Using SevenNet-l3i5 in SevenNet 0.13.0, we determine at which biaxial strain in the (001) plane the volume per atom of PbClF (P4/nmm) comes to 21.325 Å³, within 0.030 Å³. The data set covers the settings -3, -1.5, 0, +1.5 and +3 % and no others.

Run one is made at 0 %. It gives 21.125 Å³. The value so far is too low. Since stretching a crystal usually gives it more volume, the next setting to try is +3 %, which gives 21.515 Å³. A straight line through the last two runs reaches the target at about +1.5 %. The nearest available setting is +1.5 %, which gives 21.316 Å³. This meets the target within the tolerance, and the search stops after three runs.